For Cs2Ge2Br3Cl3 (Cm), the aim is a band gap of 0.162 eV, within 0.030 eV. The pressure is varied, and each setting is calculated with PBEsol in Quantum ESPRESSO. Runs can be carried out at 0, 0.5, 1 and 2 GPa, and at no other setting.

The search begins at 0 GPa, which yields 0.747 eV.

The opening run, at an outermost setting, returned a value above the target. All remaining candidates lie on one side of it. The search continues with 1 GPa, which gives 0.448 eV.

A linear estimate from the last two results points to about 1.96 GPa. The closest setting that can be used is 2 GPa. It yields 0.149 eV.

This result is within the tolerance. No further run is needed.

The table below lists all runs described above. They appear in the order in which they were made.

```
pressure (GPa)	band gap (eV)
0	0.747
1	0.448
2	0.149
```